**Adjusting pressure to reach a target maximum zone-centre phonon frequency without LO shift in Si3Ge (C2/m)**

At which pressure does the maximum zone-centre phonon frequency without LO shift of Si3Ge (C2/m) reach 511.67 cm⁻¹, within 1.00 cm⁻¹? We answer this with calculations using PBEsol in GPAW 26.7.0. The available settings are 0, 1, 2, 3 and 4 GPa. Values between them cannot be run.

Starting at 1 GPa, the calculation gives 505.77 cm⁻¹.

The result is too low, and one point does not give a direction. A second run at 3 GPa gives 517.83 cm⁻¹.

A straight line through the last two runs reaches the target at about 2.0 GPa. The nearest available setting is 2 GPa, and it gives 511.89 cm⁻¹.

The result meets the target of 511.67 cm⁻¹ within the tolerance. The search stops here.